**Picking a crystal by its effective electron mass: a look at crystals that contain oxygen**

The search is for one of 11 crystals that contain oxygen with an effective electron mass of 0.304 mₑ, give or take 0.050 mₑ. Each candidate is calculated in turn with HSE06 in VASP 6.6.1. The structures themselves were not relaxed in these calculations. That step had been done earlier with r2SCAN.

The band gap of every candidate is known from previous calculations. Here they are:

| candidate | structure | band gap (eV) |
|---|---|---|
| TiSi2GeO8 | Pm | 3.003 |
| BaHfN2O8 | P-3m1 | 5.065 |
| Al2CO | P-4m2 | 1.938 |
| CaMgC2O6 | R-3 | 7.196 |
| Mg2ZrTiO6 | P4/mmm | 1.865 |
| LiTaO2 | P6_3/mmc | 2.697 |
| Cs2BiSbO4 | C2 | 3.309 |
| Pb2TeO5 | C2/m | 2.726 |
| Ag2BiSbO4 | C2 | 2.058 |
| Na2BiSbO4 | C2 | 2.027 |
| ZrHf2TiO8 | C2/m | 4.126 |

Earlier results for crystals that contain oxygen offer a useful guide: those with a larger band gap mostly have a larger effective electron mass as well. The first candidate is Cs2BiSbO4, with an effective electron mass of 0.917 mₑ. The value lies above the target. A crystal with a smaller band gap should help, so Mg2ZrTiO6 (1.865 eV) is next, giving 0.324 mₑ. This is the crystal we were looking for.